For HfWSe5 (I4mm), the aim was to find the pressure at which the lattice parameter c reaches 11.523 Å, to within 0.050 Å. The calculations were made with PBE in VASP 6.6.1. The calculations can only be carried out at 0, 1, 2 and 3 GPa, so the answer is limited to these settings.

The calculation at 0 GPa, the first of the series, gave 12.158 Å. It is known that pressure usually shortens the lattice parameters. As the value was too high, the next run used 2 GPa, and the result was 11.555 Å. With this result the target is met within the tolerance, after two runs.